Li4ZrS3O (Cmc2_1): matching a target transverse strain by adjusting the strain along [100] under uniaxial stress

This search asks which strain along [100] under uniaxial stress gives Li4ZrS3O (Cmc2_1) a transverse strain of -0.228 %, within 0.040 %. The calculations are done with PBE in VASP 6.6.1. Runs can be done at -1.6, -0.8, +0.8 and +1.6 %, but not at any setting in between or beyond.

Our starting point is -0.8 %, which gives 0.203 %.

Physics helps here: a crystal that is stretched in one direction usually shrinks across it. As the current value is too high, we move to +1.6 %. The result is -0.400 %.

From a straight line through the two latest results, the target should be reached at about +0.92 %. Running at +0.8 %, the nearest option, gives -0.201 %.

That meets the target of -0.228 %. The search is complete after three runs.

The runs discussed so far are summarised below in the order they were done.

| strain (%) | transverse strain (%) |
|---|---|
| -0.8 | 0.203 |
| 1.6 | -0.400 |
| 0.8 | -0.201 |